Target: an electron affinity of 5.5 eV within 0.1 eV, among 13 single layers. Each candidate is calculated in turn with LDA in Quantum ESPRESSO 7.5. Structures had been relaxed with PBE before these calculations. Earlier calculations give the following values of band gap for the candidates:

| candidate | band gap (eV) |
|---|---|
| GaSe | 1.63 |
| Hf3TeSe5 | 0.40 |
| GeTe | 0.90 |
| Hf2Se3S | 0.57 |
| GeI2 | 2.00 |
| CaSnO2 | 1.88 |
| Cu2ReBr6 | 0.20 |
| CdI2 | 2.30 |
| AlSe | 1.94 |
| WMoTe4 | 1.06 |
| FeCl3 | 0.27 |
| InS | 1.52 |
| SnI2 | 1.92 |

Earlier results for single layers show that a larger band gap mostly goes with a smaller electron affinity. This guides the choice among the candidates. The search starts with Hf2Se3S, whose electron affinity comes out as 5.3 eV. Too low. Next is Hf3TeSe5, whose band gap is smaller at 0.40 eV, giving 5.1 eV. Hf3TeSe5 moved the result away from the target, so the band gap is not the only factor. The search continues. To bring the value up, Cu2ReBr6 with a smaller band gap (0.20 eV) is calculated next: 5.6 eV. With the result inside the tolerance of the target, this crystal is the one sought. The search took three runs.